For TiSn3Se7S (Pm), we seek the biaxial strain in the (001) plane at which the density equals 5.465 g/cm³ within 0.007 g/cm³, using r2SCAN+rVV10 calculations in VASP 6.6.1. For reference, the available settings are -2.4, -1.6, -0.8 and 0 %, and no others.

Starting at -2.4 %, the calculation gives 5.601 g/cm³. It is known that stretching a crystal usually lowers its density. With the current value too high, the next setting to try is -0.8 %, which yields 5.496 g/cm³. A straight line through the last two runs reaches the target at about -0.33 %. The nearest available setting is 0 %, which gives 5.462 g/cm³. The value is now close enough to 5.465 g/cm³, and the search ends after three runs.